Question: at which biaxial strain in the (10-10) plane does the volume per atom of CoCu (WC type) reach 11.72 Å³, within 0.02 Å³? Calculations with PBE in VASP 6.6.1 answer it. Runs are possible only at -1.6, -0.8, 0, +0.8 and +1.6 %.

At -1.6 %, the first result is 11.27 Å³.
The current result is too low. It is known that stretching a crystal usually gives it more volume. This points to 0 %, which gives 11.48 Å³.
By a straight line through the two latest runs, the target falls at about +1.83 %. The closest setting, +1.6 %, yields 11.71 Å³.
This meets the target of 11.72 Å³ within the tolerance, and the search stops.